I wanted to find the pressure at which the shortest interatomic distance of ZnTe (zinc blende) reaches 2.57 Å, within 0.01 Å, using PBEsol calculations in the unnamed plane-wave code. Only the settings -2, -1, 0, 0.9, 2.1, 4.5, 9, 15, 22.5 and 30 GPa are open to me for calculations.

At 22.5 GPa, the first result was 2.42 Å. At this point the result is too low. I know that pressure usually brings the atoms closer together, so the next setting to try is 4.5 GPa. It gave 2.56 Å. The result lies within the tolerance of the target, so no further runs are needed.